# InAs (rock salt): transverse strain against strain along [110] under uniaxial stress

Question: at which strain along [110] under uniaxial stress does the transverse strain of InAs (rock salt) reach 0.554 %, within 0.050 %? We answer this with PBEsol calculations in VASP 6.6.1. Runs can be done at -1.6, -0.8, +0.8 and +1.6 % and nowhere else. Any answer has to come from one of these settings.

Starting point: +1.6 %. This gives −0.543 %. The search stands at a value that is too low. It is known that a crystal that is stretched in one direction usually shrinks across it. Following that, the next setting is −0.8 %. It gives 0.264 %. A straight line through the last two runs reaches the target at about −1.66 %. The nearest available setting is −1.6 %, which gives 0.536 %. That is within the tolerance of the target. The search ends here.

Here is the full list of runs. The order is the order in which they were made.

```
strain (%),transverse strain (%)
1.6,-0.543
-0.8,0.264
-1.6,0.536
```